The task is to find the share of Se replaced by Te that gives Ga2SeS (single layer) a lattice parameter a of 3.822 Å. The result may differ from the target by 0.009 Å. Each run uses r2SCAN in GPAW 26.7.0. We can run calculations at the following settings only: 0, 25, 50, 75 and 100 %.

At 50 %, the first run gives 3.777 Å.

This is too low. With one run, the right direction is unknown. The second run uses 100 %. Its result is 3.874 Å.

By a linear estimate, the target lies at about 73 %. We take the nearest available setting, 75 %. The result is 3.826 Å.

The result falls inside the tolerance. The search is complete.